## Finding the share of S replaced by Se that gives ZnHgSnS4 (I-4) the wanted effective hole mass

The goal is an effective hole mass of 0.236 mₑ for ZnHgSnS4 (I-4), with a tolerance of 0.003 mₑ, and the setting we vary is the share of S replaced by Se. Each run is a PBEsol calculation in VASP. The set of possible runs is limited to 25, 50, 75 and 100 %.

Our first setting is 50 %, and it gives 0.245 mₑ. That's too high, but one run doesn't tell us which way to go, so we try 25 % next. It gives 0.314 mₑ. That moved us the wrong way, so we try 100 %, on the other side, and get 0.182 mₑ. A straight line through the last two results hits the target at roughly 69 %. The nearest setting to that is 75 %, which gives 0.238 mₑ. This result is within the tolerance, which ends the search.